### The mean nearest-neighbour distance of AuO2 (Cmcm) as a function of strain along [100] under uniaxial stress

Using PBE+D3(BJ) in VASP 6.6.1, we search for the strain along [100] under uniaxial stress that gives AuO2 (Cmcm) a mean nearest-neighbour distance of 1.9871 Å, within 0.0009 Å. Calculations were possible only at -1.6, -0.8, 0, +0.8 and +1.6 %.

Our first run is at +1.6 %, and it comes out at 1.9948 Å.

The value so far is too high. Since stretching a crystal usually moves its atoms apart, the next setting should lie on the side that corrects this, so we try 0 %, which gives 1.9852 Å.

Since the results at 0 % and +1.6 % bracket the target, the next run is at +0.8 %, in between. The result is 1.9899 Å.

Neither 0 % nor +0.8 % brings the result within the tolerance, although the target of 1.9871 Å lies between the two, and no setting sits between them. The best we can do is 0 %, which gives 1.9852 Å. Drawing a straight line between the two results, the target would be reached at about +0.32 %.

The runs discussed so far are summarised below in the order in which they were performed.

| strain (%) | mean nearest-neighbour distance (Å) |
|---|---|
| 1.6 | 1.9948 |
| 0 | 1.9852 |
| 0.8 | 1.9899 |